Dependence of the strain normal to the plane of TiNbAl2Ru4 (R-3m) on the biaxial strain in the (0001) plane

For TiNbAl2Ru4 (R-3m), the biaxial strain in the (0001) plane is varied until the calculated strain normal to the plane equals 0.4 % within 0.1 %. All runs use r2SCAN in the unnamed plane-wave code. Calculations are available only at the settings -1, -0.5, +0.5 and +1 %.

The search begins at +0.5 %, where the result is -0.4 %. It is established that a crystal that is stretched in a plane usually gets thinner across it. Since the value so far is too low, the search moved to -0.5 %, where the calculation gave 0.4 %. This is close enough to the target of 0.4 %, and the search stops.